Which of 11 crystals of space group R-3m has a density of 12.16 g/cm³, within 0.20 g/cm³? We calculate the density with PBE in VASP, one candidate at a time.

Known in advance: the mean atomic mass of each candidate. Here it is:

```
candidate  mean atomic mass (u)
Zr2Co3Ni                   69.7
NaBiF4                     51.3
ZrCr4N5                    36.9
Al4C3                      20.6
Nb2Ni3Ag                   78.3
TiIn                       81.3
NaCrS2                     34.8
MgCu4O5                    35.8
BaMgCl2F2                  45.1
Ag3Au3Sn2                 144.0
AlInP2                     50.9
```

In crystals of space group R-3m, mean atomic mass and density mostly rise together: a higher mean atomic mass goes with a higher density. Earlier results show this, and we use it here.

For TiIn, the first candidate, the density is 6.71 g/cm³.

Since the result is too low, we choose a crystal with a higher mean atomic mass. This is Ag3Au3Sn2, at 144.0 u. Its result is 12.06 g/cm³.

The result is within the tolerance of the target. We have found the crystal.